At which biaxial strain in the (0001) plane does ZnCd5Te6 (P31m) have a mean nearest-neighbour distance of 2.7471 Å, within 0.0010 Å? We answer this question with Stillinger-Weber calculations in LAMMPS 22 Jul 2025. We can only run the calculations at -2, -1, 0, +1 and +2 %.

We begin with a run at 0 %, which gives 2.7394 Å. The current value is too low, and stretching a crystal usually moves its atoms apart. The next setting is therefore +2 %. It returns 2.7509 Å. From a linear estimate based on the last two runs, we expect the target near +1.3 %. We run at +1 %, the closest available setting, and obtain 2.7473 Å. This meets the target of 2.7471 Å within the tolerance, and the search finishes after three runs.